The task is to find the biaxial strain in the (0001) plane at which Ta2Mo4CN5 (P3m1) has a strain normal to the plane of -0.7 %, to within 0.1 %. I use PBE in VASP for the runs. Only the following settings can be used for a run: -2, -1, +1 and +2 %.

The first run, at -1 %, gives 0.5 %.
At this point the result was too high. It is known that a crystal that is stretched in a plane usually gets thinner across it, so the next run used +1 % and gave -0.5 %.
Still short of the target, I go further in the same direction, to +2 %, which gives -1.0 %.
The search ends without a match. The target of -0.7 % lies between the results for +1 % and +2 %, two neighbouring settings, but neither result is within the tolerance. The closest is +1 %, with -0.5 %. A straight line between the two results reaches the target at about +1.4 %.

The table below lists every run described above, in the order I made them.

| strain (%) | normal strain (%) |
|---|---|
| -1 | 0.5 |
| 1 | -0.5 |
| 2 | -1.0 |